For Ga2Ge3Te6 (R3m), the volume per atom is to be brought to 27.527 Å³, within 0.040 Å³, by choice of biaxial strain in the (0001) plane. Each run is a calculation with rev-vdW-DF2 in VASP. Only the following settings are available for calculation: -2, -1, 0, +1 and +2 %.

The search begins at -1 %, where the value is 27.105 Å³. The value so far is too low. Since stretching a crystal usually gives it more volume, the next run uses +1 %. It gives 27.525 Å³. The tolerance is met, so no further run is needed.